The aim of this series is to determine at which biaxial strain in the (001) plane the mean nearest-neighbour distance of V2W3C2N3 (Pm) reaches 2.063 Å, within 0.004 Å. Calculations with LDA in VASP 6.6.1 are used to answer this. Calculations can be carried out only at the following settings: -3, -1.5, 0, +1.5 and +3 %.

The initial run was made at 0 % and produced 2.111 Å. The value obtained so far is too high. Since stretching a crystal usually moves its atoms apart, the next run was made at -1.5 %, which gives 2.087 Å. A straight line through the last two runs reaches the target at about -3.0 %. The nearest available setting is -3 %, which gave 2.065 Å. The search is therefore complete, having required three runs in total.

The runs described above are listed below in the order in which they were carried out.

| strain (%) | mean nearest-neighbour distance (Å) |
|---|---|
| 0 | 2.111 |
| -1.5 | 2.087 |
| -3 | 2.065 |